Out of 10 crystals of space group P-6, we want one whose Debye temperature comes to 607.6 K, with a tolerance of 10.0 K. The Debye temperature is computed with PET-OMat-S in UPET 0.3.1, one candidate after another. For each candidate, the mean nearest-neighbour distance is known from previous calculations:

| candidate | mean nearest-neighbour distance (Å) |
|---|---|
| Sr6AlGaN6 | 2.174 |
| Fe6SiGeSn | 2.406 |
| TaNbC2 | 2.150 |
| TaMoN2 | 2.059 |
| ZrWN2 | 2.114 |
| Mn3Ru3AsP2 | 2.432 |
| Ta3NbV2N6 | 2.060 |
| Ta2NbN3 | 2.089 |
| Ca3Ag3BiP2 | 2.849 |
| Ti3Si3N8 | 1.799 |

Within crystals of space group P-6, earlier results link the two properties. Crystals with a larger mean nearest-neighbour distance mostly have a lower Debye temperature, and we pick the next candidate with this in mind. The first candidate is Fe6SiGeSn, and its Debye temperature comes out as 309.6 K. Since the result is too low, the next candidate should have a smaller mean nearest-neighbour distance. We take TaMoN2 (2.059 Å) and get 491.9 K. Fitting a straight line to the last two results gives a mean nearest-neighbour distance of about 1.839 Å. The best match left is Ti3Si3N8 (1.799 Å), which comes out at 612.4 K. This crystal meets the target of 607.6 K within the tolerance, so we stop after three runs.